This section searches 13 crystals of space group R3m for a band gap of 4.83 eV, with a tolerance of 0.07 eV. The calculations use LAK in VASP and proceed candidate by candidate. The calculations start from structures relaxed with another method, LDA. The following table gives the known mean atomic mass of each candidate.

```
candidate,mean atomic mass (u)
SiGe3,61.5
GaInAs2,83.6
Si4SnC5,29.1
HfTaCN,96.4
CdPbTeSe,131.5
AlInAs2,72.9
NiSnSb2,105.2
InBAs2,68.9
Ga4InN5,46.4
SiSnPb3,153.7
NaCNO,16.3
Al4GeC2,29.2
HfNbCN,74.4
```

Among crystals of space group R3m, a higher mean atomic mass has in earlier results mostly gone together with a smaller band gap. The search draws on this tendency.

The search starts with GaInAs2. The result is 0.66 eV. Too low a result points to a crystal with a lower mean atomic mass. The choice is NaCNO, with 16.3 u. It yields 4.81 eV. This lies within the tolerance. This crystal is the one that was sought.